# Searching among crystals that contain beryllium for a crystal with a chosen effective hole mass

Target for this search: an effective hole mass of 0.37 mₑ, within 0.02 mₑ, among 11 crystals that contain beryllium. Candidates are calculated in turn with PBE in VASP. From earlier calculations, minimum direct gap is already known for each candidate:

| candidate | minimum direct gap (eV) |
|---|---|
| LiBeSb (P6_3/mmc) | 1.453 |
| MgBeSe4 (P2_1/c) | 1.341 |
| LiBeBi (P4/nmm) | 0.477 |
| BeS (wurtzite) | 5.088 |
| Zn2BeSeS2 (P3m1) | 1.857 |
| ZnBeCd3Te4Se (C222) | 0.869 |
| LaBeSbO (P4/nmm) | 0.504 |
| KBe2BH2O3 (R32) | 5.050 |
| Be2HgS3 (P6_3mc) | 1.051 |
| ZnBeS2 (P-4m2) | 3.262 |
| BeAl2P2S (P-6m2) | 1.005 |

Among crystals that contain beryllium, a larger minimum direct gap has mostly gone with a larger effective hole mass in earlier results, and the choice here follows this.

A first calculation on LiBeSb yields 0.32 mₑ.

Since the result is too low, Zn2BeSeS2 is chosen next for its larger minimum direct gap of 1.857 eV, and it gives 0.37 mₑ.

With this result the crystal that was looked for has been found.